# Search over share of Cu replaced by Pd for a chosen mean nearest-neighbour distance of Zr3Cu4Si2 (P-62m)

The mean nearest-neighbour distance of Zr3Cu4Si2 (P-62m) was to be brought to 2.4907 Å, within 0.0040 Å, by choosing the share of Cu replaced by Pd. Each run used PBEsol in GPAW. Runs were possible only at 0, 25, 50, 75 and 100 %.

A first calculation at 50 % returned 2.5211 Å.

Too high, but one point did not fix the direction. A second run at 25 % gave 2.5056 Å.

From a straight line through the last two points, the target lay at about 1 %. A run at the nearest available setting, 0 %, returned 2.4899 Å.

This was close enough to 2.4907 Å to end the search. In total it took three runs.